This search looks for the strain along [001] under uniaxial stress at which SiC (zinc blende) reaches a maximum zone-centre phonon frequency without LO shift of 784 cm⁻¹, within 2 cm⁻¹. I ran the calculations with non-SCC DFTB in DFTB+ 25.1. Calculations can be carried out at -1.5, -1, -0.5 and 0 % and at no other setting.

The first run, at 0 %, gave 751 cm⁻¹. I started at the end of the available range and got a value that was too low. That leaves only the settings on one side, and I continued with -0.5 %, which gave 764 cm⁻¹. A straight line through the last two runs reaches the target at about -1.27 %. The nearest available setting is -1.5 %, which gave 785 cm⁻¹. The result lies within the tolerance of the target, so no further runs are needed.